Adjusting biaxial strain in the (001) plane to reach a set in-plane stress for BaSn2PbO6 (Amm2)

The in-plane stress of BaSn2PbO6 (Amm2) is to be brought to −4.622 GPa (tolerance 0.400 GPa) by varying the biaxial strain in the (001) plane. Each run uses PBE in Quantum ESPRESSO. Only the following settings are open for runs: -1.6, -0.8, +0.8 and +1.6 %.

Initial setting −0.8 %. Result: −2.240 GPa.

Current value: too high. Since more stretching needs more tensile stress, the next setting is −1.6 %. Result: −4.641 GPa.

The target was −4.622 GPa, and this result is within tolerance. Done.

Interpolation between runs puts exactly −4.622 GPa at about −1.594 %.